Locating a specified maximum zone-centre phonon frequency without LO shift among crystals of space group P-4m2

Among 10 crystals of space group P-4m2, the search looks for one with a maximum zone-centre phonon frequency without LO shift of 190.8 cm⁻¹, within 20.0 cm⁻¹. Each candidate is calculated separately with PBEsol in VASP. The table below collects the volume per atom of all candidates, as obtained in earlier calculations.

| candidate | volume per atom (Å³) |
|---|---|
| Pd2NCl | 14.884 |
| Zn3HgSe4 | 23.925 |
| Ni2NCl | 12.426 |
| SiSn2C | 21.087 |
| ScAlGa2N4 | 11.825 |
| ZnCd2HgSe4 | 26.867 |
| Pt2NCl | 15.018 |
| CdHgS2 | 25.157 |
| Hg2TeSe | 31.740 |
| InCuSe2 | 24.145 |

The choice of candidate follows a trend from earlier results for crystals of space group P-4m2: where the volume per atom is larger, the maximum zone-centre phonon frequency without LO shift is mostly lower.

The first run, for ScAlGa2N4, yields a maximum zone-centre phonon frequency without LO shift of 744.0 cm⁻¹. To lower the result, the search moves to a larger volume per atom, choosing CdHgS2 (25.157 Å³). Its result is 279.0 cm⁻¹. The last two results define a straight line that meets the target at a volume per atom of about 27.686 Å³. The nearest remaining candidate, ZnCd2HgSe4 at 26.867 Å³, yields 204.1 cm⁻¹. This crystal meets the target of 190.8 cm⁻¹, found after three runs.